# Minimum direct gap of MgAl2H8 (single layer) as a function of biaxial strain in its plane

The minimum direct gap of MgAl2H8 (single layer) was to be brought to 4.624 eV, within 0.009 eV, by choice of the biaxial strain in its plane. The runs used PBEsol in GPAW. Only the settings 0, +0.5, +1 and +1.5 % were available for the runs.

The run at +1 % came first and gave 4.503 eV. The value was too low. With only one run, the direction was unknown, so a second run followed at 0 %, giving 4.625 eV. This was within the tolerance, and the search ended after two runs.